At which strain along [0001] under uniaxial stress does the minimum direct gap of Cd6TeSe3S2 (P31m) come to 1.55 eV, within 0.01 eV? This was determined from HSE06@PBE calculations performed in GPAW. All calculations were carried out on structures relaxed beforehand with PBEsol. Runs are available at -1.2, 0, +1.2 and +2.4 % and at no other settings.

The search started at 0 %, where the value obtained was 1.65 eV. The value is too high, and one point alone does not indicate the direction of the trend. A second run at -1.2 % gave 1.67 eV. The last step moved in the wrong direction, so the next calculation was made on the other side, at +2.4 %. It gave 1.55 eV. The result is within the tolerance, and no further runs were needed. In total the search took three runs.